Looking through crystals that contain gold for the product of resistivity and mean free path we are after

Take 13 crystals that contain gold. We look for a product of resistivity and mean free path of 9.787 ×10⁻¹⁶ Ω m², with a tolerance of 0.300 ×10⁻¹⁶ Ω m². We calculate one crystal after another with PBEsol in the unnamed plane-wave code. Here is the volume per atom of each candidate. We know these from earlier calculations.

| candidate | volume per atom (Å³) |
|---|---|
| CuAu2 (I4/mcm) | 15.40 |
| GaAu (P4/nmm) | 17.02 |
| LiAu (NiAs type) | 18.05 |
| Au3Pd (Pmm2) | 16.38 |
| AuSnSb (Pmn2_1) | 25.29 |
| InAu2Sb (P-6m2) | 22.39 |
| Zn2Au (antifluorite) | 17.91 |
| BaAu2 (P6/mmm) | 27.19 |
| InAu2Sn (P3m1) | 23.19 |
| Y3Zn2Au (P4/mmm) | 21.94 |
| GaAuPdSn (P3m1) | 19.20 |
| CuAuSn (R-3m) | 18.71 |
| NaAu (Fd-3m) | 19.35 |

Among crystals that contain gold, earlier results link the two properties. A larger volume per atom mostly comes with a larger product of resistivity and mean free path. That guides the next choice.

Take Y3Zn2Au first. It gives 15.280 ×10⁻¹⁶ Ω m². The value is above the target. Next comes a crystal with a smaller volume per atom: GaAu, at 17.02 Å³. Its result is 11.777 ×10⁻¹⁶ Ω m². Too high. We move to CuAu2, whose volume per atom is smaller at 15.40 Å³. That gives 8.792 ×10⁻¹⁶ Ω m². A linear estimate from the last two points says the volume per atom should be about 15.94 Å³. The closest remaining candidate is Au3Pd, with 16.38 Å³. Its result is 10.005 ×10⁻¹⁶ Ω m². This meets 9.787 ×10⁻¹⁶ Ω m² within the tolerance. So the search has found its crystal.